## Searching crystals that contain cadmium for a wanted band gap

Among 13 crystals that contain cadmium, we look for one that reaches a band gap of 2.774 eV, within 0.090 eV, calculating each candidate with HSE06 in PySCF 2.15.1. Before these calculations, the crystal structures were relaxed with PBE.

The following table shows the mean atomic mass, known in advance for every candidate.

| candidate | structure | mean atomic mass (u) |
|---|---|---|
| ZnCdSe2 | P3m1 | 83.93 |
| CdS | rock salt | 72.23 |
| Cd3HgSe2S2 | Pm | 94.99 |
| KCdCl3 | cubic perovskite | 51.57 |
| Cd2PCl | P3m1 | 72.81 |
| RbCdCl3 | cubic perovskite | 60.85 |
| CdHgS2 | Pmn2_1 | 94.28 |
| Cd3HgSe4 | Pm | 106.71 |
| Cd4SeS3 | Amm2 | 78.10 |
| CdF2 | fluorite | 50.14 |
| ZnCdHgSe3 | P3m1 | 102.55 |
| ZnCdSe2 | Pmc2_1 | 83.93 |
| Cd3HgS4 | Pm | 83.26 |

The choice follows a trend from earlier results for crystals that contain cadmium: those with a higher mean atomic mass mostly have a smaller band gap.

For ZnCdHgSe3, the first candidate, the calculated band gap is 0.478 eV.

The result lies below the target. We therefore turn to CdS, whose mean atomic mass of 72.23 u is lower, and obtain 0.873 eV.

A lower mean atomic mass should raise the value, so we try CdF2 (50.14 u) and find 4.552 eV.

A linear estimate gives a mean atomic mass of about 60.82 u. RbCdCl3 comes nearest among the remaining candidates, with 60.85 u, and its result is 2.722 eV.

This value meets the target of 2.774 eV, so the search has found its crystal.